Which of these 13 crystals of space group I4/mmm has a mean nearest-neighbour distance of 2.2045 Å, to within 0.0500 Å? We find out by calculating candidates one after another with PBE in CP2K.

Each candidate's mean atomic mass is known beforehand and is listed here.

```json
[
  {"candidate": "ZnPb2F6", "mean atomic mass (u)": 66},
  {"candidate": "Cd3Te2S", "mean atomic mass (u)": 104},
  {"candidate": "Li2BC2", "mean atomic mass (u)": 10},
  {"candidate": "La3Te2S", "mean atomic mass (u)": 117},
  {"candidate": "SnPb2SeS2", "mean atomic mass (u)": 113},
  {"candidate": "TaMo2", "mean atomic mass (u)": 124},
  {"candidate": "MoSi2", "mean atomic mass (u)": 51},
  {"candidate": "Ce2ZrO6", "mean atomic mass (u)": 52},
  {"candidate": "C", "mean atomic mass (u)": 12},
  {"candidate": "YSc2InN4", "mean atomic mass (u)": 44},
  {"candidate": "Nb", "mean atomic mass (u)": 93},
  {"candidate": "YSc4N5", "mean atomic mass (u)": 34},
  {"candidate": "Hf4P4C", "mean atomic mass (u)": 94}
]
```

Earlier results for crystals of space group I4/mmm show that a higher mean atomic mass mostly goes with a larger mean nearest-neighbour distance. We use that to guide the choice. First up is YSc2InN4, with a mean nearest-neighbour distance of 2.3301 Å. Since the value is too high, we try YSc4N5, which has a lower mean atomic mass of 34 u. Result: 2.2272 Å. This is the crystal we were looking for, so the search stops after two runs.